### Selecting from aluminium-doped crystals by substitution energy

Which of 9 aluminium-doped crystals reaches a substitution energy of −0.95 eV, within 0.07 eV? Each candidate is calculated in turn with PET-OMat-S in UPET.

The change in volume per atom of each candidate, known from earlier calculations, is listed below.

| candidate | crystal structure | defect | change in volume (%) |
|---|---|---|---|
| CdGeP2 | R3m | Al-doped, cell of 28 atoms | −0.8 |
| Si3Ge3Sn2 | Cm | Al-doped, cell of 32 atoms | 0.6 |
| InBP2 | R3m | Al-doped, cell of 28 atoms | −1.8 |
| Mg2SiSnO6 | R3 | Al-doped, cell of 40 atoms | 1.7 |
| SiGe3Sn2N8 | Pm | Al-doped, cell of 28 atoms | −2.3 |
| Ge | P6_3/mmc | Al-doped, cell of 36 atoms | 0.0 |
| Ga5InP6 | P3m1 | Al-doped, cell of 36 atoms | 0.0 |
| CoNi2Si6 | P-3m1 | Al-doped, cell of 36 atoms | 0.6 |
| Si | R-3 | Al-doped, cell of 32 atoms | 0.5 |

Since earlier results for aluminium-doped crystals mostly pair a larger change in volume per atom with a higher substitution energy, the search is steered accordingly.

The first candidate is Al-doped Si, with a substitution energy of 0.39 eV. Too high. Moving to a smaller change in volume per atom, the next candidate is Al-doped CdGeP2 (−0.8 %), which gives −1.00 eV. This crystal matches the target, and the search ends here.